We set out to find which of 10 crystals that contain cadmium has a bulk modulus of 60.22 GPa, within 2.00 GPa, calculating the bulk modulus with PET-OMAD-S in UPET for one candidate at a time.

Earlier calculations have already given the volume per atom for every candidate, and these values are collected in the following table.

```
candidate,structure,volume per atom (Å³)
CsCdIBr2,P4/mmm,35.6
Sc2CdSe4,I-4,28.8
Cd4Se3S,P-4m2,27.3
CsRbCd8As6,P2/m,27.0
Cd2TeS,P-4m2,29.2
MgZn3Cd2Se3S3,P31m,23.1
K4CdAsP,R3m,36.2
ZnCd2SeS2,P3m1,23.9
V2ZnCdO7,C2/m,12.9
Be5CdTe3S3,P3m1,19.5
```

The selection was guided by the trend seen earlier for crystals that contain cadmium, in which a larger volume per atom mostly comes with a lower bulk modulus. A first calculation, for Cd4Se3S, yielded a bulk modulus of 53.28 GPa. With the value below the target, we moved to ZnCd2SeS2, whose volume per atom of 23.9 Å³ is smaller, and found 59.78 GPa. With this result the sought crystal had been found, and no further candidates were examined.